The volume per atom of BaSrTi2O6 (Fm-3m) is to be brought to 12.70 Å³, within 0.02 Å³, by choosing the biaxial strain in the (001) plane. Each run is a MACE-MPA-0 calculation in MACE 0.3.16. The runs are restricted to -0.75, 0, +0.75 and +1.5 %, and no other settings are available.

A first calculation at -0.75 % yields 12.58 Å³. The value so far is too low. Since stretching a crystal usually gives it more volume, the next setting to try is +0.75 %, which gives 12.82 Å³.

A linear estimate from the last two runs puts the target near 0.00 %. We take the closest setting, 0 %, and obtain 12.70 Å³. This meets the target: at 0 % the value is 12.70 Å³, against 12.70 Å³, after three runs.